Problem: find the pressure for which the effective hole mass of K2NaAsCl6 (Fm-3m) is 2.110 mₑ, within 0.010 mₑ. Method: calculations with PBE+rVV10L, carried out in VASP 6.6.1. Before these calculations, the structures had been relaxed with r2SCAN. Calculations can only be carried out at the following settings: 0, 1, 2 and 4 GPa.

A first run is made at 0 GPa, and it gives 2.272 mₑ. Next comes 2 GPa, which gives 2.106 mₑ. It is chosen because the first run, made at the extreme setting, gave a value that was too high, so only settings on the opposite side are left to try. No more runs are needed, since this result is within the tolerance of the target.